### Finding the biaxial strain in the (111) plane that gives RuSi (P2_13) a chosen volume per atom

Calculations with MACE-MPA-0 in MACE are used to find the biaxial strain in the (111) plane at which RuSi (P2_13) has a volume per atom of 13.474 Å³. A deviation of up to 0.020 Å³ is accepted. Runs can only be done at -0.75, 0, +0.75 and +1.5 %.

The first run, at 0 %, gives 13.161 Å³. So far the result is too low. It is known that stretching a crystal usually gives it more volume. This points to +1.5 % as the next setting, which gives 13.476 Å³. That meets the target within the tolerance, so the search finishes with two runs. By interpolation, the setting for exactly 13.474 Å³ is about +1.490 %.